# Looking among nitrogen-doped crystals for one with a given maximum gap near the Fermi level

The search covers 11 nitrogen-doped crystals, looking for a maximum gap near the Fermi level of 0.894 eV within 0.050 eV, and each candidate is calculated individually with r2SCAN in VASP. Earlier calculations already give the change in volume per atom for every candidate, as listed here:

```
candidate,crystal structure,defect,change in volume (%)
SnS2,Fd-3m,"N-doped, cell of 24 atoms",-1.63
LiAsO3,R-3,"N-doped, cell of 40 atoms",0.54
SiC,zinc blende,"N-doped, cell of 54 atoms",-0.53
Li3NbO4,I-43m,"N-doped, cell of 32 atoms",0.82
WO3,ReO3 type,"N-doped, cell of 32 atoms",0.60
ScBiSO2,P-6m2,"N-doped, cell of 30 atoms",0.70
ScAl2GaO6,Imm2,"N-doped, cell of 40 atoms",0.91
RuS2,Pa-3,"N-doped, cell of 24 atoms",-2.21
GeO2,Pbcn,"N-doped, cell of 24 atoms",0.92
Rb3NbO8,I-42m,"N-doped, cell of 24 atoms",1.03
Si7SnC8,Cm,"N-doped, cell of 32 atoms",-0.43
```

The choice of candidates is guided by earlier results for nitrogen-doped crystals, in which a larger change in volume per atom has mostly gone together with a larger maximum gap near the Fermi level.

N-doped Rb3NbO8 was calculated first and gives a maximum gap near the Fermi level of 2.105 eV. The result is too high, so a crystal whose change in volume per atom is smaller comes next. That is N-doped SiC (-0.53 %), which gives 1.692 eV. That is too high, so the next candidate should have a change in volume per atom that is smaller: N-doped SnS2, with -1.63 %. It gives 1.169 eV. The last two results, joined by a straight line, suggest a change in volume per atom of about -2.21 %. That makes N-doped RuS2 the next choice, with -2.21 %, and it returns 0.918 eV. This crystal fits the requirement, so no further candidates need to be checked.